**Searching films that contain germanium for a target ionisation energy**

The question is which of 9 films that contain germanium has an ionisation energy of 5.408 eV, within 0.200 eV. We calculate the ionisation energy one candidate at a time with r2SCAN in GPAW 26.7.0.

Earlier calculations give the following band gap for each candidate.

```
candidate          crystal structure                              film  band gap (eV)
HfGeO4(10-10)                 P6_3mc                             5.2 Å           1.53
Ca2GeSn(010)                    Amm2                             4.6 Å           0.19
Ge2SnTe2Se(11-20)               P3m1                             4.2 Å           1.08
CsGeBr2Cl(010)                    Cm                            16.0 Å           2.60
GeSnTe2(010)                      Cm                             8.6 Å           0.87
Ge4H(0001)                         –  13 Å, H-capped, H at the surface           0.29
SiGeO4(001)                   P2_1/c                             4.7 Å           5.09
GeSnO4(100)                  P-42_1m                             9.2 Å           2.28
TiGeO4(010)                     Cmmm                             6.5 Å           2.22
```

Earlier results for films that contain germanium show that a larger band gap mostly goes with a higher ionisation energy. We use that to guide the choice.

The first candidate is Ca2GeSn(010), and its ionisation energy comes out at 2.874 eV.

That is too low, so we move to a crystal with a larger band gap: TiGeO4(010), at 2.22 eV. It gives 8.209 eV.

A straight line through the last two results puts the target at a band gap of about 1.15 eV. Of the crystals left, Ge2SnTe2Se(11-20) comes nearest, at 1.08 eV, and it gives 5.004 eV.

From the last two runs, a linear estimate suggests a band gap near 1.22 eV. HfGeO4(10-10) is closest among the rest at 1.53 eV, and it comes out at 5.896 eV.

Summary of where the search ended: after four runs, the results and the guiding rule point to a band gap between 1.08 eV and 1.53 eV. None of the candidates we have not yet tried sits in that window. For reference, the nearest value we found was 5.004 eV, for Ge2SnTe2Se(11-20).